## Locating a crystal with a set band gap among crystals that contain titanium

Task: find which of 12 crystals that contain titanium has a band gap of 2.939 eV, within 0.100 eV. The band gap is calculated for one candidate at a time with optB88-vdW in SIESTA.

Starting point: mean nearest-neighbour distance per candidate, from earlier calculations.

```
candidate   structure  mean nearest-neighbour distance (Å)
ZrTi3O8          C2/m                                 1.98
ZrHfTi2O8         I-4                                 1.91
Ba3HfTi2O9      P-3m1                                 2.18
TiNi        CsCl type                                 2.60
Ti2SiGe         P-6m2                                 2.61
Ba2TiTaO6      P4/mmm                                 2.18
TiZnNi2          Pmmm                                 2.54
HfTiO4         I4_1/a                                 1.91
ZrHf2TiO8         P-1                                 2.03
TiNbO4           Cmmm                                 2.00
Ba2HfTiO6       Fm-3m                                 2.19
CdTiO3            R-3                                 1.96
```

Earlier results for crystals that contain titanium show that those with a larger mean nearest-neighbour distance mostly have a smaller band gap. This guides the choice of candidates. Ti2SiGe is calculated first and gives 0.000 eV. Since the result is below target, ZrHf2TiO8 is chosen for its smaller mean nearest-neighbour distance of 2.03 Å. It gives 2.431 eV. This is too low, so a crystal with a smaller mean nearest-neighbour distance is next: ZrHfTi2O8, with 1.91 Å. It gives 3.103 eV. A straight line through the last two results puts the target at a mean nearest-neighbour distance of about 1.94 Å. Of the remaining candidates, CdTiO3 (1.96 Å) is nearest. It gives 2.970 eV. The value agrees with 2.939 eV within tolerance, which identifies this crystal as the one being searched for.